This memo sets out a search for the pressure giving ScZn2Se3F (P-6m2) a volume per atom of 17.02 Å³ within 0.06 Å³, using r2SCAN calculations in GPAW 26.7.0. Only the settings 0, 2, 4 and 8 GPa are available for calculation.

The first run, at 0 GPa, gives 17.55 Å³. The result stands too high, and pressure lowers the volume per atom. On that basis 2 GPa is chosen next and gives 17.19 Å³. That was in the right direction but short of the target. Going further, to 8 GPa, gives 16.30 Å³. On a linear estimate the target lies at roughly 3.1 GPa, so the next run was at 4 GPa. It gives 16.87 Å³. The bracketing settings 2 GPa and 4 GPa are neighbours, and neither brings the result within tolerance of the target, which is 17.02 Å³. Of the two, 4 GPa is closer, at 16.87 Å³. A linear fit between them meets the target at approximately 3.1 GPa.